## How the share of Mg replaced by Pb must be set to reach the wanted lattice parameter b in Mg2InSn (Cmmm)

Find the share of Mg replaced by Pb that brings the lattice parameter b of Mg2InSn (Cmmm) to 8.850 Å within 0.020 Å. Calculations use PBE in the unnamed code. The available settings are 0, 6.25, 12.5 and 25 %. Runs cannot be performed anywhere else.

A first calculation at 25 % yields 9.118 Å.

The first run, at the outermost setting, gave a value that is too high. With that, the search can only move in one direction. Next comes 12.5 %, with a result of 8.845 Å. That is close enough to the target, so we stop here.